To find which of 10 crystals that contain vanadium came to a formation energy of -1.4640 eV/atom, within 0.0500 eV/atom, candidates were calculated singly in GPAW with LDA. The following table lists the mean nearest-neighbour distance of every candidate, as obtained in earlier calculations.

```
candidate	structure	mean nearest-neighbour distance (Å)
TiVSi4	Amm2	2.4512
VCoO4	Cmmm	1.8439
VFeSb	half-Heusler	2.4531
VS	NiAs type	2.3389
VRu	CsCl type	2.5527
VGa	P4/mmm	2.6037
Ta2VN3	P-6	2.0279
TaV5Si2C4	P-3m1	2.1104
VAu3	Cu3Au type	2.8493
VIr3	Cu3Au type	2.6635
```

The choice of candidates followed earlier results for crystals that contain vanadium, in which a larger mean nearest-neighbour distance mostly came with a higher formation energy.

VFeSb was calculated first. Its formation energy was -0.3452 eV/atom. The result was too high, so a crystal with a smaller mean nearest-neighbour distance was taken next: VCoO4, whose mean nearest-neighbour distance is 1.8439 Å. It gave -2.0583 eV/atom. From the last two results, a straight line gave a mean nearest-neighbour distance of about 2.0552 Å for the target. Ta2VN3, at 2.0279 Å, was the nearest remaining crystal and gave -1.4575 eV/atom. The crystal therefore met the requirement, and the search stopped here.